12 crystals that contain zirconium are candidates. Target minimum direct gap: 1.22 eV, within 0.10 eV. Each is calculated in turn with rev-vdW-DF2 in CP2K. Earlier calculations give the volume per atom of each candidate:

```
candidate	structure	volume per atom (Å³)
Sr3ZrHfTiO9	Amm2	13.515
ZrHfS4	I-4m2	22.921
SrZrO3	Imma	14.158
ZrO2	P4_2/nmc	11.441
Zr3SnO8	Amm2	11.592
ZrHfO4	P2_1/c	12.619
ZrSi5N8	I-4	10.684
ZrHfSe4	P2/c	25.457
SrZrO3	Pnma	14.121
CeZr3O8	Amm2	11.826
ZrHf2S6	P-3m1	21.684
ZrHf3Se8	C2/m	25.355
```

Among crystals that contain zirconium, a larger volume per atom has mostly gone with a smaller minimum direct gap in earlier results. The choice follows this.

Run 1 is ZrHfO4, with minimum direct gap at 3.59 eV.

The result is too high, so ZrHfS4 follows, its volume per atom larger at 22.921 Å³. Result 0.64 eV.

The last two results, joined by a straight line, reach the target at a volume per atom of approximately 20.896 Å³. The next candidate is therefore ZrHf2S6 (21.684 Å³), giving 1.49 eV.

For the wanted crystal, the search rule and the results so far give a volume per atom between 21.684 Å³ and 22.921 Å³. All untried candidates lie outside this range, so the search ends without a match. ZrHf2S6 came closest, at 1.49 eV.